The task here is to find the thickness of a film with (10-10) faces that brings the minimum direct gap of ZnSe (wurtzite) to 1.52 eV, with a tolerance of 0.03 eV. The answer comes from calculations with LDA using VASP. The crystal structures were relaxed beforehand with PBEsol, a different method from the one used for these values. Calculations are available only at the following settings: 3.5, 6.9, 10.4 and 13.8 Å.

The search begins at 10.4 Å, where the result is 1.61 eV. The result is too high, but one run says nothing about the direction. A second run at 6.9 Å gives 1.76 eV. The last step went the wrong way, so the next run is at 13.8 Å, on the other side. It gives 1.51 eV. With this, the target of 1.52 eV is met within the tolerance, and the search is complete.